### Debye temperature across crystals of space group Cmmm: locating a match

Task: among 14 crystals of space group Cmmm, find one with a Debye temperature of 774.18 K, within 20.00 K. The Debye temperature is calculated one candidate at a time with PET-OMAD-S in UPET.

Candidates and their mean nearest-neighbour distance, from earlier calculations:

```
candidate  mean nearest-neighbour distance (Å)
NbAl                                      2.81
Mg3ZnO4                                   2.10
Li7Ge2                                    2.58
LaSc3N4                                   2.29
Al4RuOs                                   2.59
CrW2O9                                    1.85
Zr4C3O                                    2.30
Al3Cu                                     2.72
HfV2Si3                                   2.50
Li7Pb2                                    2.77
Zr3VC4                                    2.23
Li7Sn2                                    2.72
Li5Mg3                                    2.93
BaNaAl8                                   2.80
```

For crystals of space group Cmmm, a larger mean nearest-neighbour distance has mostly come with a lower Debye temperature in earlier results, and the choice uses this.

To begin, Li7Sn2 was calculated. It gives 340.81 K. The last result is below the target, so the search moves to a smaller mean nearest-neighbour distance. Mg3ZnO4, with 2.10 Å, gives 767.28 K. With this result, the crystal sought is identified.